The task is to find, among 9 crystals that contain sulfur, one with a density of 5.22 g/cm³ ± 0.07 g/cm³. Candidates are calculated one by one with PBEsol in the unnamed plane-wave code. For all candidates the mean atomic mass is known in advance.

```
candidate  structure  mean atomic mass (u)
Ge4SeS3         R-3m                  58.2
Cd8Te6SeS         Cm                 111.0
La2SeS        P4/mmm                  97.2
Cd10Se9S          Cm                  93.3
Hg6TeS5           C2                 124.3
CuS         P4_2/mmc                  47.8
MgZn3S4        P-43m                  43.6
MnFeSeS          R3m                  55.5
Nb3CrS6       P6_322                  52.3
```

In crystals that contain sulfur, mean atomic mass and density mostly rise together, according to earlier results. So a higher mean atomic mass points to a higher density. This guides the choice.

First comes MnFeSeS, with a density of 6.41 g/cm³. This is above the target. A candidate with a lower mean atomic mass is needed, and MgZn3S4 (43.6 u) is chosen. It gives 3.62 g/cm³. By a straight line through the last two results, the target lies near a mean atomic mass of 50.4 u. Nb3CrS6 comes closest among the rest (52.3 u) and gives 5.17 g/cm³. This crystal meets the target of 5.22 g/cm³. The search stops here.